### Determination of the strain along a shortest lattice vector under uniaxial stress that yields a prescribed ionisation energy in GeSnSeS (single layer)

At which strain along a shortest lattice vector under uniaxial stress does the ionisation energy of GeSnSeS (single layer) come to 4.69 eV, within 0.01 eV? This is determined below with PBEsol in Quantum ESPRESSO. The settings considered here are restricted to -1, 0, +1 and +2 %.

An initial run is made at 0 % and results in 4.62 eV. The result falls short of the target. A second run, at -1 %, is needed to establish the direction, and it gives 4.56 eV. A linear estimate from the last two runs places the target near +1.2 %. The closest setting available is +1 %, and it yields 4.68 eV. The target is thus reached within the tolerance, and the search was completed after three runs.